At which shear strain between [100] and [001] does the mean nearest-neighbour distance of Si4Ge5Sn (Imm2) reach 2.433 Å, within 0.001 Å? We answer this with MACE-MPA-0 calculations in MACE. Only the settings 0, +2.25, +4.5 and +6.75 % are available for runs.

The first run, at +6.75 %, gives 2.419 Å. The first result, taken at an end of the range, was too low. This leaves only one direction open. Running with +4.5 % gives 2.426 Å.

Fitting a straight line to the last two results puts the target near +2.3 %. The run at +2.25 %, the nearest setting, gives 2.433 Å. The result lies within the tolerance, and the target of 2.433 Å is met after three runs.